# Finding the biaxial strain in the (0001) plane that gives Nb3WTeSe7 (P3m1) a chosen in-plane stress

For Nb3WTeSe7 (P3m1), we need the biaxial strain in the (0001) plane at which its in-plane stress comes to -3.072 GPa within 0.300 GPa. We find it with r2SCAN+D3(BJ) runs in VASP. The available settings are -1.5, -0.75, +0.75 and +1.5 %, and runs are limited to these.

A first run at -0.75 % returns -1.510 GPa.

Next comes -1.5 %, chosen because more stretching needs more tensile stress and the value so far is too high. This run gives -3.067 GPa. Since this falls within the tolerance, no further run is needed.